**Finding a crystal with a given ionisation energy among films with (100) faces**

This search goes through 8 films with (100) faces to find one with an ionisation energy of 7.705 eV, within 0.060 eV. Candidates are calculated one by one with HSE06@PBE, using GPAW 26.7.0. Before these calculations, the structures had been relaxed with PBE, which is a different method. From earlier calculations, the band gap of every candidate is already known:

| candidate | crystal structure | film | band gap (eV) |
|---|---|---|---|
| Sr4As2O(100) | I4/mmm | 9.7 Å | 1.05 |
| LiNO2(100) | Imm2 | 9.9 Å | 4.55 |
| AlGa2Sb3(100) | Imm2 | 6.6 Å | 0.64 |
| GaPSe4(100) | I-4 | 6.0 Å | 2.48 |
| GaInN2(100) | Pmn2_1 | 5.1 Å | 1.49 |
| SrCdGeTe4(100) | – | 13 Å, Te at the surface | 1.11 |
| In5AsP4(100) | Imm2 | 4.2 Å | 2.37 |
| AlIn2N3(100) | – | 10 Å, In at the surface | 1.79 |

For films with (100) faces, earlier results give a useful rule: when the band gap is larger, the ionisation energy is mostly higher too. The choice below follows this rule.

The first candidate is AlGa2Sb3(100). Its ionisation energy comes out as 4.979 eV.

Too low. Following the rule of thumb, we pick In5AsP4(100), with a larger band gap of 2.37 eV. The result is 5.745 eV.

This is too low, so the next candidate should have a larger band gap. We take LiNO2(100), whose band gap is 4.55 eV. It gives 7.668 eV.

No further crystals need to be checked, because this result is within the tolerance. This crystal is the one that was looked for.